Screening of crystals that contain zinc for a target mean nearest-neighbour distance

The search covers 13 crystals that contain zinc, with the aim of finding a mean nearest-neighbour distance of 2.3000 Å (tolerance 0.0300 Å). Candidates were calculated one after another with r2SCAN in GPAW.

Each candidate is listed below with its mean atomic mass, which was available before the search.

```
candidate    structure  mean atomic mass (u)
ZnGa2Pt          P-3m1                 99.98
K4ZnBi2         C222_1                 91.39
Zn3Ni3Ge2         Pmm2                 64.68
ZnSiBiSb    I2_12_12_1                106.05
ZnGa2S4            I-4                 47.58
TaZn2SbAs4        Pmm2                 91.64
Cu2ZnSnS4         Aem2                 54.93
Mg2ZnCdTe4          Cm                 92.10
HfZnCu2Se4       I-42m                 85.86
Zn2Ga5Ge          P3m1                 69.00
ZnHgS2             R3m                 82.52
Zn3PbTe4         Pm-3m                114.22
CaZnO2             R3m                 34.36
```

The choice of candidates relied on earlier results for crystals that contain zinc, in which the mean nearest-neighbour distance is mostly larger where the mean atomic mass is higher.

1. The search starts with TaZn2SbAs4, which gives 2.4877 Å.
2. Too high. Moving to a lower mean atomic mass, the next candidate is ZnHgS2 (82.52 u), which yields 2.3852 Å.
3. Connecting the last two results by a straight line gives a mean atomic mass of about 74.94 u for the target. The next candidate, Zn2Ga5Ge (69.00 u), gives 2.5487 Å.
4. Zn2Ga5Ge moved the result away from the target. The mean atomic mass thus does not fully govern the outcome, and the search was continued. To lower the result, a candidate with a lower mean atomic mass was selected: ZnGa2S4, with 47.58 u. It gives 2.3008 Å.

The result matches the target of 2.3000 Å within the tolerance, so this is the crystal sought.